### Finding the thickness of a hydrogen-capped film with (110) faces that gives SiGe (zinc blende) a target minimum direct gap

At which thickness of a hydrogen-capped film with (110) faces does the minimum direct gap of SiGe (zinc blende) reach 1.073 eV, within 0.060 eV? We answer this with WC calculations in SIESTA. The geometries used here come from a prior PBEsol relaxation. The available settings are 3.9, 5.9, 7.9 and 9.8 Å. No other settings can be run.

First run: 7.9 Å, giving 1.240 eV. The result exceeds the target. With one point the direction is unknown, so we try 5.9 Å, which gives 1.543 eV. The direction was wrong. At 9.8 Å, on the other side, the result is 1.073 eV. The target is met within the tolerance, and the search is complete.

The full list of runs is given below, in run order.

```
thickness (Å)  minimum direct gap (eV)
7.9                              1.240
5.9                              1.543
9.8                              1.073
```